Target band gap of Mg2ZnCl6 (C2/m): search over biaxial strain in the (001) plane

Sought: the biaxial strain in the (001) plane that gives Mg2ZnCl6 (C2/m) a band gap of 4.52 eV, within 0.02 eV. All runs were made with PBE+D3(BJ) in Quantum ESPRESSO. No settings other than -2, -1, 0, +1 and +2 % were considered in the calculations.

First, a run at 0 % is performed, giving 4.64 eV.
As the value is too high and a single run gives no direction, a further run at +2 % is required. It gives 4.47 eV.
By a linear estimate from the last two runs, the target lies at about +1.4 %. The run is made at the nearest available setting, +1 %, and gives 4.55 eV.
Between the neighbouring settings +1 % and +2 % the result passes through the target 4.52 eV, but neither setting gives a value within the tolerance. A straight line through the two results meets the target at about +1.4 %. The closer setting is +1 %, with 4.55 eV.